Our goal is a lattice parameter a of 2.935 Å for CrB2 (P6/mmm), within 0.002 Å, and the setting we can change is the pressure. We find it by running PBE calculations in VASP 6.6.1. Only the following settings are open to us for calculations: 0, 4, 8 and 16 GPa. Any answer must come from one of these.

As a starting point we choose 0 GPa, and the calculation gives 2.961 Å. At this point the result is too high. Here a basic fact helps us: pressure usually shortens the lattice parameters. Following it, we choose 4 GPa for the next run and obtain 2.947 Å. A linear estimate from the last two runs puts the target at about 7.4 GPa. The nearest setting we can use is 8 GPa, which gives 2.935 Å. This is close enough to the target of 2.935 Å, so the search ends after three runs.